## On the biaxial strain in the (110) plane required for a given volume per atom of Li2GaPt (F-43m)

This problem asks for the biaxial strain in the (110) plane that brings the volume per atom of Li2GaPt (F-43m) to 14.14 Å³, within 0.05 Å³. Each run is a PBEsol calculation in GPAW. A run may be performed at each of the settings -3, -1.5, 0, +1.5 and +3 %, but at no other setting.

At 0 %, the first calculation yields 13.60 Å³. With the value too low, the choice of the next setting follows from physics: stretching a crystal usually gives it more volume. The run at +3 % gives 14.11 Å³. The result agrees with the target of 14.14 Å³ within the tolerance, so the search is complete after two runs.